The pressure required for the density of Zr2TiO6 (Immm) to reach 5.76 g/cm³, within a tolerance of 0.01 g/cm³, is located by a series of PBE runs in the unnamed plane-wave code. No settings other than 0, 1.5, 3 and 6 GPa were available for the calculations.

An initial run at 0 GPa yields 5.69 g/cm³. Because pressure raises the density and the current value was too low, 3 GPa was chosen for the next run, giving 5.76 g/cm³. This result is within the tolerance, so the search was concluded.